For Al5GaAs2P4 (Cm), we look for the biaxial strain in the (001) plane that brings the mean nearest-neighbour distance to 2.344 Å, within 0.002 Å. Each run uses LDA in CP2K 2026.2. Here the calculations cover -2, -1, 0, +1 and +2 % and no other settings.

The first run, at 0 %, gives 2.363 Å.

Right now we are too high. Here the physics helps: stretching a crystal usually moves its atoms apart. That points us to -1 %, which gives 2.354 Å.

A straight line through the last two runs hits the target at about -2.1 %. The nearest setting we can use is -2 %, and it gives 2.344 Å.

Close enough: the result sits within the tolerance, so the search ends here.